NaMgAs (P4/nmm): finding the pressure that gives the wanted lattice parameter a

I want to know at which pressure the lattice parameter a of NaMgAs (P4/nmm) reaches 4.360 Å, within 0.004 Å. I answer this with PBE calculations in CP2K 2026.2. The available runs cover 0, 0.5, 1 and 2 GPa and nothing in between.

The first run, at 0 GPa, gives 4.442 Å. With the value too high, I used what is known from physics: pressure usually shortens the lattice parameters. That pointed me to 0.5 GPa, and the run gave 4.420 Å.

A straight line through the last two runs reaches the target at about 1.86 GPa. The nearest setting available is 2 GPa, which gives 4.362 Å. That is close enough, so no further runs were needed.